A target mean nearest-neighbour distance among crystals that contain manganese

The aim is to find, among 16 crystals that contain manganese, one with a mean nearest-neighbour distance of 2.04 Å, within a tolerance of 0.04 Å. The calculations use PBE+D3(BJ) in VASP and are done one candidate at a time.

The following table lists the known mean atomic mass of each candidate.

```
candidate  structure  mean atomic mass (u)
VMn2SbTe5       P3m1                 102.3
MnO2            Pnma                  29.0
MnBi2Te4        R-3m                 140.5
MgMnPCl          R3m                  36.4
MnInBiTe4        R3m                 127.0
MnPbF6        P4/mmm                  47.0
MnO2          rutile                  29.0
VMnS4          P-6m2                  39.0
MnI2          P4/mmm                 102.9
Mn4TeSe3        Amm2                  73.0
MnFeTeSe        Pmm2                  79.3
MnS2             P-1                  39.7
MnAlGaSe4        R3m                  66.8
MnAg2SiO4      P-3m1                  45.3
MnSnH3          Cmcm                  35.3
MnO2        I4_1/amd                  29.0
```

We rely on a trend seen in earlier results for crystals that contain manganese. Those with a higher mean atomic mass mostly have a larger mean nearest-neighbour distance.

For the first candidate, MnO2 (rutile), the mean nearest-neighbour distance comes out as 1.89 Å.

Since the value falls short of the target, MnAg2SiO4 was taken next because of its higher mean atomic mass of 45.3 u. The result is 2.05 Å.

This is the crystal we were looking for, and the search ends here.